Question: which of 11 crystals that contain iron has a net spin moment per atom of 1.33 μB, within 0.08 μB? We calculate the net spin moment per atom with AM05 in Quantum ESPRESSO, one candidate at a time. The crystal structures were relaxed beforehand with r2SCAN, a different method from the one used here. For every candidate, the density of states near the Fermi level is available from earlier calculations. They are listed below.

```
candidate	structure	DOS within 0.2 eV of the Fermi level (states/eV per atom)
Fe2CoNi3Pt2	Pmmm	0.7
Sr2ZrFeO6	Fm-3m	0.4
MnFeP	P-62m	0.7
FeNi2Pd	R3m	1.3
MnFeBi	P-62m	1.0
Sr2HfFeO6	Fm-3m	0.4
MnFeAs	P-62m	0.6
FeCoPdPt	Pmmm	0.8
Fe3Co2Pt	P-3m1	1.2
MnFeSb	P-62m	0.7
Fe3Co2Ni	P-3m1	1.2
```

Among crystals that contain iron, a higher density of states near the Fermi level has mostly gone with a larger net spin moment per atom in earlier results, so the search uses that. Starting with Sr2ZrFeO6, we get a net spin moment per atom of 0.20 μB. The value falls short. A higher density of states near the Fermi level should help, so MnFeBi, at 1.0 states/eV per atom. It gives 1.99 μB. On a straight line through the last two points, the target needs a density of states near the Fermi level of roughly 0.8 states/eV per atom. Nearest among those left: FeCoPdPt, at 0.8 states/eV per atom. It gives 1.44 μB. Too high, so we go to a lower density of states near the Fermi level: Fe2CoNi3Pt2 (0.7 states/eV per atom), which gives 1.29 μB. That matches the target of 1.33 μB, so this crystal is the one, found after four runs.